## Determination of the pressure at which SnS2 (P6_3mc) attains a target minimum direct gap

Target: a minimum direct gap of 1.888 eV (tolerance 0.010 eV) for SnS2 (P6_3mc), adjusted through the pressure. Method: r2SCAN+D3(BJ), VASP. Within this data set, the setting takes the values 0, 2, 4, 6 and 8 GPa only.

The search starts at 8 GPa, with a result of 1.652 eV.

An end setting was used first and its value is too low. Only one side is left to search, and 6 GPa comes next, with 1.688 eV.

Moving on in the same direction to 2 GPa gives 1.793 eV.

From a straight line through the previous two runs, the target is expected at about −1.6 GPa. The next run was therefore made at 0 GPa and gives 1.887 eV.

The deviation from the target of 1.888 eV is within the tolerance, and the search ends after four runs.